**Finding a crystal with a chosen band gap among crystals that contain zinc**

Which of these 9 crystals that contain zinc has a band gap of 1.81 eV, within 0.07 eV? We find out by running LDA (VWN) in FLEUR on one candidate at a time. The geometry comes from another method: we relax each crystal structure with LDA before computing anything else.

The table gives the mean atomic mass of each candidate, which we know from the start:

| candidate | structure | mean atomic mass (u) |
|---|---|---|
| MgZnO2 | P4/mmm | 30.42 |
| Zn6WO8 | Fm-3m | 46.94 |
| MgZn2O3 | Imm2 | 33.84 |
| MgZn2Se3 | P3m1 | 65.33 |
| Mg3ZnSe4 | P3m1 | 56.77 |
| ZnCd3S4 | P3m1 | 66.36 |
| Li6Zn2Pt6GeSn | Fmm2 | 95.89 |
| Mg3ZnO4 | P3m1 | 25.29 |
| MgZn2O3 | P3m1 | 33.84 |

For crystals that contain zinc, earlier results tell us something useful: when the mean atomic mass is higher, the band gap is mostly smaller. So we let the mean atomic mass steer the search.

1. We try ZnCd3S4 first and find 1.13 eV.
2. The result is below the target, so we go for a lower mean atomic mass. With Zn6WO8, at 46.94 u, we get 0.00 eV.
3. Here Zn6WO8 pulls us away from the target, contrary to what mean atomic mass suggests. So mean atomic mass is not all that matters, and we continue. Since we're below the target, we try Mg3ZnO4, with its lower mean atomic mass of 25.29 u. It gives 2.19 eV.
4. Fitting a straight line to the last two results, we land at a mean atomic mass of roughly 29.05 u. Among those left, MgZnO2 is closest with 30.42 u, and it gives 1.79 eV.

That matches what we want, so this crystal is our answer.